This record addresses the following question: which of 11 crystals of space group Cm has a density of states near the Fermi level of 1.393 states/eV per atom, within 0.030 states/eV per atom? The density of states near the Fermi level is calculated for one candidate at a time with PBE in SIESTA. Before the present calculations, each structure was relaxed with PBEsol. The mean atomic mass, known for all candidates, is given in the table below.

| candidate | mean atomic mass (u) |
|---|---|
| Al2SbAs | 62.7 |
| ZrHf | 134.9 |
| Ga2SbAs | 84.0 |
| SiSn | 73.4 |
| NaLaZn2Ag2 | 84.7 |
| LaTi2BiO6 | 54.0 |
| HfTa | 179.7 |
| ZrHfTi2N4 | 52.7 |
| In2SbAs | 106.6 |
| IrRu4 | 119.3 |
| LaScTi2O6 | 37.6 |

The choice of candidate is guided by earlier results for crystals of space group Cm: where the mean atomic mass is higher, the density of states near the Fermi level is mostly higher as well. For LaTi2BiO6, the first crystal calculated, the density of states near the Fermi level is 0.217 states/eV per atom. Since the result is below target, ZrHf is chosen for its higher mean atomic mass of 134.9 u. It gives 0.885 states/eV per atom. This result is too low. A crystal with a higher mean atomic mass is therefore next. This is HfTa, with a mean atomic mass of 179.7 u. It gives 1.404 states/eV per atom. This crystal is the one that was sought, and the search ends here.